# Matching a wanted transverse speed of sound within crystals of three elements

The task is to pick out, from 11 crystals of three elements, one with a transverse speed of sound of 4.027 km/s within 0.060 km/s. The candidates are calculated singly with r2SCAN in the unnamed code. Here is the mean atomic mass of each candidate, which we already know:

| candidate | mean atomic mass (u) |
|---|---|
| AlCuIr (P3m1) | 94.2 |
| TaMo2N3 (R32) | 69.1 |
| ZrNiP2 (P4/nmm) | 53.0 |
| PdPt3Si4 (Pm) | 100.5 |
| AlRu2Ge (P4/mmm) | 75.4 |
| TiTaAl2 (P4/mmm) | 70.7 |
| V2SiC (P4/mmm) | 35.5 |
| NbAlCo2 (P4/mmm) | 59.4 |
| TaNbN (P3m1) | 96.0 |
| AgPO3 (Fd-3m) | 37.4 |
| Sr4Te3S (Pm-3m) | 95.7 |

For crystals of three elements, past results suggest that a lower transverse speed of sound usually comes with a higher mean atomic mass. We pick candidates with that in mind.

First up is V2SiC, with a transverse speed of sound of 4.417 km/s. To bring the value down to the target, we chose a crystal with a higher mean atomic mass, namely ZrNiP2 at 53.0 u. The result is 3.714 km/s. Since we fell short, the next candidate is AgPO3, whose mean atomic mass is lower at 37.4 u. It comes out at 4.016 km/s. With that, we have found the crystal we wanted, and no further candidates need checking.